We have 13 crystals that contain sodium and want one with a band gap of 2.1 eV, give or take 0.3 eV. The band gap is obtained from HSE06 calculations in VASP, for one candidate after another. Before these calculations, the structures were relaxed using r2SCAN, which is not the method used for the values here. The candidates and their known mean atomic masses are as follows.

| candidate | structure | mean atomic mass (u) |
|---|---|---|
| NaAlTeS | Pmm2 | 52 |
| NaScF4 | R-3m | 24 |
| NaTl2RhF6 | Fm-3m | 65 |
| NaPbSb | P4/nmm | 117 |
| K2NaRhF6 | Fm-3m | 32 |
| NaCdSb | P4/nmm | 86 |
| K3NaFeCl6 | R-3m | 37 |
| NaCNO | R3m | 16 |
| NaBiTe2 | R-3m | 122 |
| Na2Ta4O11 | R-3c | 56 |
| Na3LuF6 | P2_1/c | 36 |
| NaGaHg2Se3S | Cm | 95 |
| NaBrO3 | R3m | 30 |

For crystals that contain sodium, previous results suggest that the band gap is mostly smaller where the mean atomic mass is higher. The choice is guided by this.

1. We start with K2NaRhF6, whose band gap comes out as 4.5 eV.
2. The result lies above the target. We therefore move to NaTl2RhF6, with a higher mean atomic mass of 65 u, and obtain 4.0 eV.
3. Too high. The next candidate, NaCdSb, has a higher mean atomic mass (86 u) and gives 0.8 eV.

It is worth recording where this search finishes. The bounds on the mean atomic mass are 65 u and 86 u, fixed by the results so far and by the guiding rule, and no untried crystal falls between them. The best we managed was 0.8 eV, for NaCdSb, after three runs in total.